For Ga2S3 (Cc), the biaxial strain in the (001) plane was sought at which the volume per atom equalled 21.792 Å³ to within 0.060 Å³. The volume per atom was calculated with PBEsol using the unnamed code. Runs were possible only at the following settings: -1.2, 0, +1.2 and +2.4 %.

The first run, at 0 %, gave 21.338 Å³. The current value was too low, and because stretching a crystal usually gives it more volume, the search turned to the side this implied. At +2.4 % the result was 22.199 Å³. The last two results, joined by a straight line, pointed to roughly +1.3 %. Since +1.2 % was the nearest available setting, the run was made there, giving 21.770 Å³. This met the target of 21.792 Å³ within the tolerance, and no further runs were made.